A search of crystals that contain sulfur for a given shear modulus

The question in this section is which of 10 crystals that contain sulfur has a shear modulus of 33.9 GPa, to within 0.8 GPa. The shear modulus was calculated one candidate at a time with PET-MAD-S 1.6 in UPET.

Earlier calculations give the volume per atom for every candidate, as shown in the following table.

| candidate | structure | volume per atom (Å³) |
|---|---|---|
| Mg3Se2S | P-3m1 | 19.564 |
| SnPbSeS | P3m1 | 28.513 |
| Ge4SeS3 | R-3m | 20.521 |
| Cd10Te8SeS | Cm | 33.504 |
| Cd8Te4Se3S | C2/m | 25.149 |
| ZrSnS4 | Imma | 23.961 |
| Cu2HgPbS4 | I-42m | 22.193 |
| SnPb2TeS2 | P3m1 | 28.663 |
| Na2V3TeS6 | P-62m | 18.859 |
| Zn8Cd2TeSeS8 | Pm | 21.835 |

Previous results indicate that, for crystals that contain sulfur, those with a larger volume per atom tend to have a lower shear modulus. I used this to select the candidates.

For the first candidate, SnPb2TeS2, the shear modulus is 23.8 GPa.

As this is too low, a crystal with a smaller volume per atom was needed, and ZrSnS4, at 23.961 Å³, gives 25.9 GPa.

Since the result is too low, I moved to Ge4SeS3, whose volume per atom is smaller at 20.521 Å³, and this gives 36.2 GPa.

Based on a straight line through the last two results, the volume per atom needed is about 21.289 Å³. The closest remaining candidate is Zn8Cd2TeSeS8 (21.835 Å³), giving 27.0 GPa.

The search therefore ended without a match. On the basis of the results so far and the rule guiding the search, the crystal being sought should have a volume per atom between 20.521 Å³ and 21.835 Å³, yet none of the untried candidates falls within that range. The closest result was that of Ge4SeS3, at 36.2 GPa.